Finding a target effective hole mass among crystals that contain aluminium

Which of 15 crystals that contain aluminium has an effective hole mass of 0.264 mₑ, within 0.020 mₑ? We calculate the effective hole mass for one candidate at a time, with LDA in CP2K 2026.2. Before these calculations, all structures had been relaxed with PBEsol.

For each candidate, earlier calculations provide the band gap. The following table collects them.

| candidate | band gap (eV) |
|---|---|
| AlGa3O6 (R3) | 3.2 |
| AlGa3In4N8 (P-4) | 0.6 |
| Al5In2Sb4AsP2 (Cm) | 0.4 |
| Sc2Al2GaSb5 (Cm) | 0.7 |
| Sc2AlGaN4 (Cm) | 0.9 |
| Y3Al2InN6 (Cm) | 1.4 |
| Ga3AlN4 (P3m1) | 2.3 |
| Sc2Al2InN5 (C2/m) | 1.7 |
| Al4GaP5 (Imm2) | 1.5 |
| Al5In2Sb3AsP3 (Cm) | 0.5 |
| Al2GaInN4 (P-42m) | 2.0 |
| Al3In2As5 (R3m) | 0.6 |
| YSc2Al2N5 (C2/m) | 0.5 |
| YSc2Al3N6 (C2) | 0.7 |
| GaAlN2 (Pmc2_1) | 3.0 |

Earlier results for crystals that contain aluminium show a pattern. Those with a larger band gap mostly have a larger effective hole mass. We use this to choose the next candidate.

1. We start with Sc2Al2InN5. The result is 0.594 mₑ.
2. Too high. We need a smaller band gap, so we take Sc2Al2GaSb5 (0.7 eV). It gives 0.392 mₑ.
3. The value is above the target. Next comes Al5In2Sb4AsP2, whose band gap is smaller at 0.4 eV. The result is 0.266 mₑ.

This is the crystal we want. It took three runs to find it.